Target band gap within a group of crystals that contain tellurium

Among 13 crystals that contain tellurium, which one has a band gap of 0.798 eV, within 0.080 eV? HSE06@PBE calculations in GPAW are run for one candidate at a time. Structures were relaxed with PBE before these calculations.

Candidates and their known mean atomic mass:

| candidate | structure | mean atomic mass (u) |
|---|---|---|
| KLiTe2H2 | Pm | 50.54 |
| MoTeBr | F-43m | 101.15 |
| Zn2Cd3Te2Se2S | Cm | 91.32 |
| CsLuTeSe | Pmm2 | 128.61 |
| Cd4Te2SeS | Pmm2 | 101.98 |
| ZnCdHgTe3 | Imm2 | 126.86 |
| Mg3Cd3Te5S | P31m | 90.02 |
| La4Te3N2 | Pnnm | 107.38 |
| Mg4Te3Se | P-43m | 69.87 |
| Lu4Te3O3 | Cm | 113.07 |
| ZnHgPb6Te8 | P2/m | 158.12 |
| Mg3Zn2CdTe6 | P3m1 | 90.14 |
| CsYCdTe3 | Cmcm | 119.50 |

For crystals that contain tellurium, earlier results indicate that the band gap is mostly smaller where the mean atomic mass is higher. The search uses this to decide which candidate to try.

1. CsLuTeSe is calculated first. It gives 2.252 eV.
2. The result is above the target. ZnHgPb6Te8 has a higher mean atomic mass (158.12 u) and is tried next. It gives 0.808 eV.

This is the crystal searched for. The search ends.